# Screening of films with (100) faces that contain nitrogen for a target ionisation energy

An ionisation energy of 5.339 eV, within 0.100 eV, is sought among 10 films with (100) faces that contain nitrogen. For this purpose, the candidates are calculated individually with VASP at the r2SCAN level.

The candidates are listed below together with their band gap, taken from earlier calculations.

```
candidate,crystal structure,film,band gap (eV)
NaNO2(100),Imm2,8.9 Å,2.610
Ga2AsN(100),Pmn2_1,5.4 Å,1.271
ScIn2N3(100),Cmc2_1,16.0 Å,1.510
In2AsN(100),Pmn2_1,7.8 Å,1.023
KH2N(100),P4_2/ncm,7.4 Å,2.524
GaB2N3(100),Imm2,5.4 Å,2.741
YScInN3(100),C2/m,9.8 Å,1.094
Sr4MgZnN4(100),Cmmm,8.1 Å,0.510
GaAlN2(100),P-4m2,11.0 Å,2.443
Sc5InN6(100),C2/m,6.8 Å,1.209
```

Earlier results for films with (100) faces that contain nitrogen show that those with a larger band gap mostly have a higher ionisation energy. This was used to guide the choice of candidates.

The search is started with Sr4MgZnN4(100), which gives 3.209 eV.

As the value falls short of the target, a candidate with a larger band gap is chosen, namely GaAlN2(100) (2.443 eV), which yields 5.791 eV.

This result is too high, so a crystal with a smaller band gap is taken next: ScIn2N3(100), with a band gap of 1.510 eV. It gives 5.588 eV.

Since the value is too high, the search moves to a smaller band gap. For Ga2AsN(100), with 1.271 eV, 5.429 eV is obtained.

This crystal is thus the one sought, and no further candidates were calculated. In total, four runs were made.